Matching a target change in volume per atom within a set of iron-doped crystals

Which of 10 iron-doped crystals has a change in volume per atom of 0.44 %, within 0.04 %? We calculate the change in volume per atom with PBE in GPAW 26.7.0, one candidate at a time.

Each candidate's distance to the site's neighbours has been calculated before. The values are listed below.

| candidate | crystal structure | defect | mean distance to neighbours (Å) |
|---|---|---|---|
| AlGa5As6 | C222 | Fe-doped, cell of 24 atoms | 2.43 |
| Zn5CdO6 | P3m1 | Fe-doped, cell of 36 atoms | 1.97 |
| Co4Si3Ge | R3 | Fe-doped, cell of 32 atoms | 2.57 |
| AlGa2SbAs2 | P3m1 | Fe-doped, cell of 24 atoms | 2.49 |
| TaSiC2 | P6_3mc | Fe-doped, cell of 32 atoms | 2.04 |
| Co3NiSi8 | Pmmm | Fe-doped, cell of 24 atoms | 2.32 |
| SiGeO4 | Cmmm | Fe-doped, cell of 24 atoms | 1.89 |
| CoF2 | P4_2/mnm | Fe-doped, cell of 24 atoms | 2.07 |
| YGa5Co | P4/mmm | Fe-doped, cell of 28 atoms | 2.47 |
| LiPd2Sn | Heusler | Fe-doped, cell of 32 atoms | 2.71 |

We use a trend from earlier results. In iron-doped crystals, the change in volume per atom is mostly smaller when the distance to the site's neighbours is larger.

The search begins with Fe-doped SiGeO4, which gives 1.61 %.

Above the target. Next candidate: Fe-doped Co3NiSi8, with a larger distance to the site's neighbours of 2.32 Å. Result: 0.24 %.

This is too low. So the next crystal should have a smaller distance to the site's neighbours. We take Fe-doped CoF2, with distance to the site's neighbours 2.07 Å. It gives 0.45 %.

That matches the target. The search stops here.